# Screening crystals that contain rubidium by heat capacity at 300 K

The question: which of 9 crystals that contain rubidium has a heat capacity at 300 K of 26.0 J/(K·mol of atoms), within 0.1 J/(K·mol of atoms)? We calculate the heat capacity at 300 K with PBEsol in VASP 6.6.1, one candidate at a time. Earlier calculations give us the volume per atom of every candidate, listed below.

\begin{tabular}{lrr}
\hline
candidate & structure & volume per atom (Å³) \\
\hline
Rb3As & P6\_3/mmc & 41.836 \\
CsRb3I4 & Pm-3m & 50.711 \\
CsRb2Cl3 & P-3m1 & 31.006 \\
Rb2HgO2 & I4/mmm & 24.085 \\
Rb4BrCl3 & Pm-3m & 36.409 \\
RbKF2 & P4/mmm & 20.528 \\
RbLaO2 & R-3m & 19.289 \\
RbI & CsCl type & 41.325 \\
RbLiSe & P4/nmm & 25.787 \\
\hline
\end{tabular}

Earlier results give a guide for crystals that contain rubidium: when the volume per atom is larger, the heat capacity at 300 K is mostly higher as well. We begin with RbLaO2, which gives 23.1 J/(K·mol of atoms). That is too low, so next we take a crystal with a larger volume per atom: Rb3As, whose volume per atom is 41.836 Å³. It gives 26.0 J/(K·mol of atoms). So this is the crystal we wanted, and the search ends here.